The target is a minimum direct gap of 3.84 eV for GeO2 (rutile), to within 0.01 eV. Runs with HSE06 in VASP at different values of the strain along [110] under uniaxial stress are used to locate it. These calculations start from structures that had previously been relaxed with r2SCAN. The available settings for this search are -2, -1, 0, +1 and +2 %, so the answer has to be taken from these alone.

A first calculation at 0 % gives a value of 3.78 eV.

That result is too low. To see which direction raises it, a second run is made at +2 %, giving 3.65 eV.

From a straight line through the latest two values, the target falls at roughly -0.9 %. Running the nearest setting, -1 %, gives 3.84 eV.

The search is therefore complete after three runs.